# MgZn2CdS4 (P3m1): finding the right strain along [0001] under uniaxial stress for a target volume per atom

At which strain along [0001] under uniaxial stress does the volume per atom of MgZn2CdS4 (P3m1) come to 21.49 Å³, give or take 0.03 Å³? We answer this with PBEsol runs in the unnamed code. The available settings are limited to -3, -1.5, 0, +1.5 and +3 %, and the answer must be sought among these.

Run 1 at 0 % gives 21.35 Å³.

The value so far is too low. Since stretching a crystal usually gives it more volume, the next run uses +1.5 %, which gives 21.48 Å³. Close enough to 21.49 Å³, so we're done.